Search among films that contain germanium for a crystal with a given ionisation energy

This search looked for a crystal among 10 films that contain germanium whose ionisation energy was 4.568 eV to within 0.080 eV. Each candidate was calculated separately with PBEsol in GPAW. Values of mean nearest-neighbour distance for each candidate, taken from earlier calculations, were as follows.

```
candidate        crystal structure    film  mean nearest-neighbour distance (Å)
Si2GeN4(010)                P2_1/m   4.4 Å                               1.7087
GeSnTe2(11-20)                C2/m   4.3 Å                               2.8027
Ge2SeS(010)                     Cm   9.6 Å                               2.4472
Si3GeC2(100)                  Imm2   9.4 Å                               1.9572
MgGeN2(11-20)                 R-3m   5.9 Å                               1.9460
ZnGeP2(110)                  I-42d   5.8 Å                               2.3000
SiGeN2O(010)                    Cc   8.5 Å                               1.6949
GeSnTeSe(11-20)                R3m   6.3 Å                               2.6372
GeS2(110)                    I-42d   7.9 Å                               2.1635
GeS(11-20)                     R3m  11.3 Å                               2.4451
```

In earlier results for films that contain germanium, a lower ionisation energy was mostly found where the mean nearest-neighbour distance was larger. This trend guided the search.

Starting with SiGeN2O(010), the result was 6.611 eV. To bring the value down toward the target, GeSnTeSe(11-20) was taken next for its larger mean nearest-neighbour distance of 2.6372 Å. The result was 4.541 eV. This crystal was accepted as the one sought, which ended the search.